**Screening crystals of space group I4/mmm that contain nitrogen by density of states near the Fermi level**

Among 12 crystals of space group I4/mmm that contain nitrogen, we seek one whose density of states near the Fermi level is 0.43 states/eV per atom, to within 0.01 states/eV per atom. Runs in GPAW with PBEsol give the density of states near the Fermi level candidate by candidate. Earlier calculations supply the mean nearest-neighbour distances listed here for all candidates.

```
candidate  mean nearest-neighbour distance (Å)
Ta2Nb2CN3                                 2.18
Ti4CN2                                    2.07
TiV2N3                                    2.02
TiTa2N3                                   2.13
ZrMo2CN2                                  2.12
CaN2                                      1.61
TiW2N3                                    2.09
Zr4CN3                                    2.28
Zr3HfN4                                   2.26
Ti4CN3                                    2.10
Ti3CN2                                    2.11
Hf4CN3                                    2.25
```

In crystals of space group I4/mmm that contain nitrogen, a larger mean nearest-neighbour distance usually comes with a lower density of states near the Fermi level, according to earlier results. The search relies on this. We start with Zr3HfN4. Its density of states near the Fermi level comes out as 0.31 states/eV per atom. The result falls short of the target. We move to a smaller mean nearest-neighbour distance and pick Ti3CN2 (2.11 Å), which gives 0.34 states/eV per atom. The linear estimate from the last two results is a mean nearest-neighbour distance of about 1.66 Å. The nearest remaining candidate is CaN2, at 1.61 Å, which gives 0.43 states/eV per atom. This crystal meets the target of 0.43 states/eV per atom. The search ends after three runs.